We want the strain along [100] under uniaxial stress that brings the mean nearest-neighbour distance of NbW2Si6 (C222) to 2.5380 Å, with a tolerance of 0.0004 Å. To find it, we run calculations with PBEsol in the unnamed plane-wave code at several settings. Only the settings 0, +1, +2 and +3 % are open to us, so we work with these.

As a starting point we take 0 %, which gives 2.5437 Å.

We began at one end of the range and got a value above the target. The search can only continue in one direction now. Trying +1 % gives 2.5409 Å.

Drawing a straight line through the last two points, we expect the target near +2.0 %. We run the closest setting, +2 %, and get 2.5382 Å.

The result falls within the tolerance, so the search is finished after three runs.